The mean nearest-neighbour distance of BN (P-6m2) is to be brought to 1.458 Å, within 0.002 Å. The required biaxial strain in the (0001) plane is found by runs with optB88-vdW, done in SIESTA. The runs are limited to 0, +1, +2 and +3 %.

First, +3 % is tried. It gives 1.503 Å. +1 % is chosen next. The reason is that the current value is too high and stretching a crystal usually moves its atoms apart. The run at +1 % gives 1.474 Å.

A straight line through the last two runs reaches the target at about −0.1 %. The nearest available setting is 0 %. It gives 1.459 Å. This is within the tolerance, and the search ends.